## Finding a target band gap within crystals that contain oxygen

The question is which of 12 crystals that contain oxygen reaches a band gap of 8.6 eV, within 0.3 eV. I compute the candidates one by one with HSE06 in the unnamed plane-wave code. I used structures that had been relaxed beforehand with r2SCAN+rVV10.

Below, the candidates are listed with their known mean atomic mass.

| candidate | mean atomic mass (u) |
|---|---|
| GeSnO2 (P4mm) | 55.83 |
| NiO2 (CdI2 type) | 30.23 |
| NiO (rock salt) | 37.35 |
| PdIClO8 (R3) | 36.07 |
| PbO (Pbcm) | 111.60 |
| GeSn3O4 (I4mm) | 61.59 |
| WO2 (fluorite) | 71.95 |
| CO2 (Pa-3) | 14.67 |
| SrPb3O4 (Pm) | 96.65 |
| ZnMoO4 (C2/c) | 37.55 |
| CO2 (R-3c) | 14.67 |
| CaO (rock salt) | 28.04 |

In earlier results for crystals that contain oxygen, the band gap mostly falls as the mean atomic mass rises, so a higher mean atomic mass points to a smaller band gap. I picked candidates on that basis.

Starting with PdIClO8, I obtain a band gap of 0.0 eV. That is too low, so I take a crystal with a lower mean atomic mass next: CO2 (Pa-3), with 14.67 u. It gives 8.7 eV. This is the crystal I was looking for.